Question: at which share of Cd replaced by Hg does the lattice parameter b of CdSe (wurtzite) reach 7.420 Å, within 0.002 Å? The answer is obtained from Stillinger-Weber calculations in LAMMPS. Calculations are available only at 0, 25, 50, 75 and 100 %.

The first run, at 75 %, gives 7.442 Å.

Above target, direction unknown. A second run at 100 % gives 7.451 Å.

By a linear estimate from the two latest runs, the target lies at about 14 %. The run is made at 25 %, the nearest possible setting, and gives 7.421 Å.

The deviation from the target 7.420 Å is within the tolerance, so the search stops here.